Which strain along [0001] under uniaxial stress gives SiGe3 (P3m1) a mean nearest-neighbour distance of 2.4042 Å? We accept results within 0.0006 Å. The calculations use LAMMPS with Tersoff. The available settings are -1.5, -1, -0.5 and 0 %. Runs at any other setting are not possible.

At 0 %, the first run gives 2.4122 Å. The last run gives a value that is too high. The next setting follows from the fact that stretching a crystal usually moves its atoms apart. It is −0.5 %, and it gives 2.4083 Å. Fit a straight line to the last two points. It predicts the target at about −1.03 %. So we try −1 %, which gives 2.4046 Å. The result at −1 %, 2.4046 Å, lies within the tolerance. We stop after three runs.